## Adjusting the biaxial strain in the (0001) plane to set the density of GaN (wurtzite)

Using CHGNet 0.3.0+D3(BJ) in the chgnet package, we look for the biaxial strain in the (0001) plane that gives GaN (wurtzite) a density of 6.18 g/cm³, within 0.01 g/cm³. We are restricted to the settings -2.25, -1.5, -0.75 and 0 %, since these are the only ones for which calculations can be run.

The first run, at 0 %, gives 6.06 g/cm³. The value so far is too low. Since stretching a crystal usually lowers its density, the next setting lies on the side that corrects this, and it is -0.75 %. It gives 6.12 g/cm³. A straight line through the last two points meets the target at about -1.50 %. The nearest available setting, -1.5 %, yields 6.17 g/cm³. This lies within the tolerance of the target, so the search ends after three runs.